The in-plane stress of La3TaO7 (Cmmm) should come to −2.06 GPa, within 0.20 GPa. The question is which biaxial strain in the (001) plane achieves this, and PBE calculations in VASP 6.6.1 settle it. Runs were possible at a fixed set of values, namely -1, -0.5, +0.5 and +1 %.

The search begins at −0.5 %, which gives −1.06 GPa.
So far the value is too high. Physics tells us that more stretching needs more tensile stress. That points the search toward −1 %. The run there gives −2.15 GPa.
That is within the tolerance, so the search ends here.
Between the runs, an interpolation puts exactly −2.06 GPa at about −0.959 %.